## Screening crystals of two elements for a target minimum direct gap

Search among 14 crystals of two elements for a minimum direct gap of 2.7 eV, tolerance 0.2 eV. Method: HSE06 in PySCF 2.15.1, one candidate per run. All geometries come from a prior relaxation with PBE.

The search starts from the known mean atomic mass of each crystal, listed here.

```
candidate    structure  mean atomic mass (u)
TiO2          fluorite                 26.62
CdS           wurtzite                 72.23
RbF          rock salt                 52.23
Si7Ge            P-43m                 33.65
AlCl3        ReO3 type                 33.33
BP         zinc blende                 20.89
Si7Sn            P-4m2                 39.41
BaSe         rock salt                108.15
PbSe         rock salt                143.09
GaAs          wurtzite                 72.32
Si5Sn3              Pm                 62.07
SiSn          wurtzite                 73.40
TiO2             Fd-3m                 26.62
AlSb          wurtzite                 74.37
```

Earlier results for crystals of two elements show that a higher mean atomic mass mostly goes with a smaller minimum direct gap. This guides the choice.

First candidate: GaAs. Its minimum direct gap is 0.8 eV. Too low. Next is a crystal with a lower mean atomic mass: Si7Ge, at 33.65 u. It gives 1.1 eV. Too low, so we look for a lower mean atomic mass. BP has 20.89 u. It gives 4.4 eV. Too high, so we look for a higher mean atomic mass. AlCl3 has 33.33 u. It gives 2.6 eV. AlCl3 meets the target with 2.6 eV. The search took four runs.